Finding the right biaxial strain in the (0001) plane for a chosen mean nearest-neighbour distance in SnS2 (CdI2 type)

The aim is to find the biaxial strain in the (0001) plane that gives SnS2 (CdI2 type) a mean nearest-neighbour distance of 2.562 Å, within 0.001 Å. This is worked out with a series of calculations using LDA in CP2K. The choice is limited to the settings that can actually be calculated, namely -1, -0.5, 0, +0.5 and +1 %.

At 0 %, the first calculation comes out at 2.557 Å. With the current value too low, we can use a simple physical fact. Stretching a crystal usually moves its atoms apart. Following this, the search moves to +1 % and obtains 2.567 Å. On a straight line through the last two points, the target sits at about +0.50 %. The closest setting available is +0.5 %, with a result of 2.562 Å. That is within the tolerance, so the search ends here after three runs.